The target was a maximum zone-centre phonon frequency without LO shift of 1313.1 cm⁻¹, within 20.0 cm⁻¹. The candidates were 13 crystals of four elements. I calculated one at a time, with PBE in VASP. Below is what earlier calculations give for the mean nearest-neighbour distance of each candidate.

```
candidate           mean nearest-neighbour distance (Å)
AlNiCuAg (F-43m)                                  2.609
TiNbCN (P4/mmm)                                   2.187
Mg2ZrSnO6 (P4/mmm)                                2.192
ZrCdSbN (P3m1)                                    2.281
HfTeH2O6 (R-3)                                    1.571
Mo4BP2C (P-3m1)                                   2.265
KScPBr (R3m)                                      2.851
ScAlMgO4 (R3m)                                    1.945
NbSnPb2O6 (P4/mmm)                                2.207
BaCaSn2O6 (P4/mmm)                                2.218
Na3YZnSe4 (P-43m)                                 2.719
Li3LaBiP (P3m1)                                   2.731
Cd2HgTe2Se (P3m1)                                 2.787
```

Among crystals of four elements, a larger mean nearest-neighbour distance mostly goes with a lower maximum zone-centre phonon frequency without LO shift. That guides the choice here.

First up was ScAlMgO4. The result was 701.1 cm⁻¹. The result was below the target. So I went to a smaller mean nearest-neighbour distance and chose HfTeH2O6 (1.571 Å). That gave 1310.9 cm⁻¹. This one fits, so I stopped here.